## Matching a target minimum direct gap within crystals that contain gallium

To find which of 8 crystals that contain gallium has a minimum direct gap of 1.92 eV within 0.10 eV, candidates are calculated one at a time with r2SCAN in GPAW 26.7.0. All structures used here had previously been relaxed with PBE. For each candidate, the mean atomic mass is already known:

```
candidate            mean atomic mass (u)
YGaPbO4 (I4mm)                      61.40
ScAl2GaN4 (Pm)                      28.08
AlGaO3 (R3c)                        28.94
Ga2TlP3 (I-4m2)                     72.79
AlGa2As2P (I-4m2)                   57.87
AlGa2P3 (C222)                      43.23
Al4Ga2Sb4AsP (P3m1)                 70.03
AlGa2N3 (Imm2)                      34.74
```

For crystals that contain gallium, earlier results suggest that the minimum direct gap is mostly smaller where the mean atomic mass is higher. The choice of candidates follows this trend. Starting with AlGa2N3, the minimum direct gap comes out at 2.88 eV. To bring the value down, a crystal with a higher mean atomic mass is chosen: AlGa2P3, at 43.23 u. It gives 2.02 eV. With this result the target is met, and the search among the crystals is complete.